Sought: the strain along [100] under uniaxial stress that brings the density of Ba2HfTiO6 (Pmm2) to 7.06 g/cm³, within 0.01 g/cm³. Each run uses PBE in VASP 6.6.1. Only the settings -2, -1, 0, +1 and +2 % are available for calculation, and no values in between can be run.

At 0 %, the first calculation gives 7.00 g/cm³. It is known that stretching a crystal usually lowers its density. Because the current value is too low, the next run used -2 % and obtained 7.06 g/cm³. This is within the tolerance. The search is complete after two runs.